The question here is at which share of Si replaced by Pb the lattice parameter b of Si3GeSnC3 (Pmm2) reaches 6.773 Å, within 0.050 Å. Calculations with MACE-MPA-0 in MACE are used to answer it. Within this work, runs are possible at 0, 33.3, 66.7 and 100 % and at no other settings.

First, 100 % is tried, giving 7.874 Å. A value that is too high at an end of the range leaves just one direction to go. So the search moves to 33.3 %. This run gives 7.095 Å. Drawing a straight line through the last two results puts the target at about 6 %, so the next run is at 0 %, the nearest setting available. It gives 6.782 Å. The tolerance is satisfied at this point, which concludes the search.